### Adjusting the biaxial strain in its plane to set the ionisation energy of ZrHfSe2S2 (single layer)

For ZrHfSe2S2 (single layer), the aim was to find the biaxial strain in its plane at which the ionisation energy came to 5.74 eV, to within 0.01 eV. This was done by calculations with PBE, using Quantum ESPRESSO 7.5. Only the settings -1.5, -0.75, 0, +0.75 and +1.5 % were open to calculation.

The value obtained in the first run, at 0 %, was 5.88 eV. As the result lay above the target and the direction was not yet known, a second run was made at +1.5 %. This gave 6.01 eV. The last two runs, joined by a straight line, pointed to about -1.62 %. The next run was therefore made at -1.5 %, the nearest setting available, and gave 5.74 eV. It fell within the tolerance, so the search stopped at this point.